A screen of crystals that contain aluminium for a given minimum direct gap

The task is to find a crystal with a minimum direct gap of 3.1 eV, within 0.1 eV. There are 14 crystals that contain aluminium to choose from. We calculate them one by one with LDA in SIESTA. The crystal structures were relaxed beforehand with PBE.

Each candidate's mean atomic mass is known in advance. It is listed below.

```
candidate,mean atomic mass (u)
YSc2Al2N5 (R3m),30.3
TaAlO4 (Pbcn),45.3
AlGaIn2O6 (Cm),42.2
Al2GaInO6 (P-3m1),33.5
Sc4AlInN6 (C2/m),33.8
TaNbAl2Pb4O12 (I4/mmm),67.4
Al2GaSb3 (P3m1),81.5
AlIn5N6 (Cm),57.1
Sc2AlGaInN5 (Cm),37.1
Al2O3 (R3m),20.4
Al2O3 (R-3c),20.4
InAlN2 (Pmn2_1),42.5
ZnAl4CdO8 (F-43m),29.6
Al2Ga3In3N8 (P3m1),45.0
```

Earlier results for crystals that contain aluminium show a pattern. Those with a higher mean atomic mass mostly have a smaller minimum direct gap. We use this to choose the next candidate.

First we calculate Al2O3 (R3m). Its minimum direct gap is 4.0 eV.

The value is above the target. Next comes YSc2Al2N5, whose mean atomic mass is higher at 30.3 u. The result is 1.2 eV.

Too low. We need a lower mean atomic mass, so we take ZnAl4CdO8 (29.6 u). It gives 3.1 eV.

With this crystal the search is complete.